CsCl (rock salt): pressure required for a specified density

For CsCl (rock salt), the pressure is varied until the density reaches 3.52 g/cm³ within 0.05 g/cm³. All runs use PET-OMat-S in UPET. Runs are available only at the following settings: 0, 2, 4 and 6 GPa.

At 4 GPa, the first run yields 3.84 g/cm³.

0 GPa is chosen next because the value is too high and pressure raises the density. The calculation returns 3.15 g/cm³.

From the last two runs, a linear estimate places the target at about 2.1 GPa. At 2 GPa, the nearest setting available, the result is 3.55 g/cm³.

This is within the tolerance of the target, and the search ends after three runs.

The complete sequence of runs, as performed, is given in the table that follows.

| pressure (GPa) | density (g/cm³) |
|---|---|
| 4 | 3.84 |
| 0 | 3.15 |
| 2 | 3.55 |